I ask at which biaxial strain in the (0001) plane the density of CaLi4CdGe2 (R-3m) reaches 3.81 g/cm³, within 0.01 g/cm³, and answer it with SevenNet-0 calculations in SevenNet 0.13.0. Only the settings -2, -1, 0, +1 and +2 % are open to calculation.

The first run, at 0 %, gives 3.78 g/cm³. The value so far is too low. Since stretching a crystal usually lowers its density, I move to -1 %, which gives 3.81 g/cm³. The result falls inside the tolerance, and I stop the search at this point.